To answer at which strain along [11-20] under uniaxial stress the volume per atom of Sb8Te9 (R-3m) reaches 32.54 Å³ within 0.02 Å³, runs with PET-MAD-S 1.6+D3(BJ) in UPET 0.3.1 are carried out. Within this work, runs are possible at -2, -1, 0, +1 and +2 % and at no other settings.

The first run, at -1 %, gives 32.30 Å³.

It is known that stretching a crystal usually gives it more volume. With the present value too low, the next run therefore uses +1 %, which yields 32.47 Å³.

From a straight line through the last two points, about +1.8 % should reach the target. Running at the nearest setting, +2 %, gives 32.53 Å³.

Since this result is close enough to the target of 32.54 Å³, the search ends.